The effective hole mass is to be calculated, candidate by candidate, for 10 crystals that contain carbon until one matches 2.82 mₑ within 0.01 mₑ. All runs use PBE in ABINIT 10.8.3. Previous calculations provide the following values of band gap for the candidates:

| candidate | band gap (eV) |
|---|---|
| SrC2 (C2/c) | 2.3 |
| Si3SnC4 (P-43m) | 1.8 |
| ZrSn3C4 (P-43m) | 1.7 |
| Si3GeC4 (P3m1) | 1.2 |
| Al4C3 (R-3m) | 1.3 |
| Si5GeC6 (P3m1) | 1.8 |
| SiSnC2 (R3m) | 1.0 |
| SiC (wurtzite) | 2.3 |
| Al5C3N (P6_3/mmc) | 1.4 |
| Ga2CS (R3m) | 0.9 |

The choice of the next candidate follows a trend seen in earlier results for crystals that contain carbon: a larger band gap mostly accompanies a larger effective hole mass.

First, Si3GeC4 is calculated, yielding 0.61 mₑ. Too low: the next candidate needs a larger band gap. SrC2, at 2.3 eV, yields 2.82 mₑ. After two runs, SrC2 satisfies the target with a value of 2.82 mₑ.